Which of 10 crystals of space group Cmcm has a band gap of 2.222 eV, within 0.100 eV, is determined by calculating the band gap for one candidate at a time with revTPSS in VASP 6.6.1. Structural relaxation had been carried out separately, with PBEsol, prior to these calculations.

Known values of mean atomic mass for all candidates are given in the following table.

```
candidate,mean atomic mass (u)
Na2TeO4,33.94
Na2SeO4,26.99
ScZr3N,66.53
ZnSn2O5,47.85
Na2SO4,20.29
CsCu2I3,106.78
LaPd,122.66
CsCu2F3,52.83
ZrSi,59.65
Sb3N5,54.41
```

Among crystals of space group Cmcm, a higher mean atomic mass has mostly gone with a smaller band gap in earlier results. The choice of candidate is guided by this.

1. The band gap of ZrSi, taken first, comes out as 0.000 eV.
2. With the result too low, Na2SO4 is calculated next, as its mean atomic mass of 20.29 u is lower. The value obtained is 5.425 eV.
3. By linear estimate, the target corresponds to a mean atomic mass of about 43.53 u. The next candidate is therefore ZnSn2O5, whose mean atomic mass is 47.85 u. It gives 1.049 eV.
4. From a straight line through the two most recent points, a mean atomic mass of about 40.46 u is expected to meet the target. Among those left, Na2TeO4 (33.94 u) is nearest, and its result is 2.494 eV.

The search is closed without a match. A mean atomic mass between 33.94 u and 47.85 u is called for by the results and the search rule, but none of the untried candidates lies in that interval. The nearest value was found for Na2TeO4 (2.494 eV).